Finding the strain along [110] under uniaxial stress that gives SiO2 (rutile) a target minimum direct gap

The study seeks the strain along [110] under uniaxial stress at which SiO2 (rutile) has a minimum direct gap of 4.997 eV, within 0.020 eV. We run PBE in PySCF 2.15.1 to find it. We take the crystal structures as relaxed with PBEsol and do not relax them again. Runs are available at 0, +1.5, +3 and +4.5 % and at no other setting.

At 0 %, the first calculation yields 5.280 eV. The opening run at the edge of the range returns a value above the target. That leaves settings on one side only, and +3 % comes next, with a result of 5.000 eV. With this the search reaches 4.997 eV within the tolerance and stops.